Question: what share of V replaced by Ti gives VO2 (P4_2/mnm) a lattice parameter a of 4.545 Å, within 0.003 Å? Runs at several settings with r2SCAN in VASP 6.6.1 answer it. Only the following settings can be run: 0, 25, 50, 75 and 100 %.

A first calculation at 100 % gives 4.602 Å. Next run: 50 %, which gives 4.560 Å. It was chosen because the first run used a setting at one end of the range and gave too high a value, so all remaining candidates lie on one side. The linear estimate from the last two runs is about 32 %. The nearest setting that can be used is 25 %. It gives 4.555 Å. The change went the right way, so we go on to 0 %. The result is 4.545 Å. That is close enough to the target 4.545 Å, and the search ends after four runs.